Finding the biaxial strain in the (001) plane that gives Sr2ScTaO6 (C2/c) a desired volume per atom

We want to find the biaxial strain in the (001) plane at which Sr2ScTaO6 (C2/c) has a volume per atom of 12.989 Å³, to within 0.010 Å³, using PBEsol calculations in the unnamed plane-wave code. Calculations are available only at the following settings: 0, +0.5, +1 and +1.5 %.

At +1.5 %, the first run gives 13.163 Å³. With the result too high, we can rely on a simple physical fact: stretching a crystal usually gives it more volume. The setting that this suggests next is +1 %, and it gives 13.071 Å³. Following a straight line through the previous two results leads to about +0.55 %, so the next run is at +0.5 %. It gives 12.993 Å³. Since this agrees with 12.989 Å³ within the tolerance, the search is complete after three runs.

It is useful to see these runs side by side, so the table below repeats each of them in the order in which it was made.

| strain (%) | volume per atom (Å³) |
|---|---|
| 1.5 | 13.163 |
| 1 | 13.071 |
| 0.5 | 12.993 |